Calculations with PBEsol in Quantum ESPRESSO were used to find the strain along [010] under uniaxial stress at which the uniaxial stress of MgSnO2 (P2_1/m) is 0.19 GPa, within 0.05 GPa. There are no runs outside -1, -0.5, +0.5 and +1 %, so intermediate settings cannot be checked.

Starting at +1 % gives 0.44 GPa. Current result: too high. More stretching needs more tensile stress, so the correction points one way, and -0.5 % is the next run. It gives -0.32 GPa. A straight line through the last two runs hits the target at about +0.51 %. The nearest available setting is +0.5 %, which gives 0.20 GPa. The target was 0.19 GPa, and this result is within the tolerance, which ends the search.

The full list of runs, in order of execution:

```
strain (%)  uniaxial stress (GPa)
1                            0.44
-0.5                        -0.32
0.5                          0.20
```